A search was made for the share of Rh replaced by Au at which the volume per atom of MgRh (CsCl type) equals 15.218 Å³ to within 0.100 Å³, using r2SCAN as implemented in VASP 6.6.1. Calculations are available only at 0, 25, 50, 75 and 100 %, so the search is confined to these settings.

A first run at 75 % produces 16.620 Å³.

To learn how the value responds, a second run at 100 % follows the first, too high, result. It gives 17.420 Å³.

According to a linear estimate from the last two runs, the target lies near 31 %. At 25 %, the nearest setting available, the calculation yields 15.188 Å³.

This is close enough to the target of 15.218 Å³, and the search ended after three runs.

The runs described above are listed in the following table in the order in which they were carried out.

```
share replaced (%)  volume per atom (Å³)
75                                16.620
100                               17.420
25                                15.188
```